This search uses PBEsol in the unnamed code to find the pressure at which Ti (hcp) reaches a basal-plane product of resistivity and mean free path of 11.941 ×10⁻¹⁶ Ω m² within 0.020 ×10⁻¹⁶ Ω m². The available settings are 0, 3, 6, 9 and 12 GPa. Any answer therefore has to be one of these values.

A first run at 3 GPa returns 12.163 ×10⁻¹⁶ Ω m². The result lies above the target, but from a single run the right direction is unknown. A run at 6 GPa gives 12.089 ×10⁻¹⁶ Ω m². A linear estimate from the last two runs puts the target at roughly 12.0 GPa. The nearest setting available is 12 GPa, and the run there yields 11.841 ×10⁻¹⁶ Ω m². Drawing a straight line through the last two results, we expect the target near 9.6 GPa. We take the closest setting we can, 9 GPa, and get 11.939 ×10⁻¹⁶ Ω m². That is close enough to the target of 11.941 ×10⁻¹⁶ Ω m², and no further runs were needed. In total the search took four runs.

Here are the same runs again as a table, in the order in which they were made.

| pressure (GPa) | basal-plane product of resistivity and mean free path (×10⁻¹⁶ Ω m²) |
|---|---|
| 3 | 12.163 |
| 6 | 12.089 |
| 12 | 11.841 |
| 9 | 11.939 |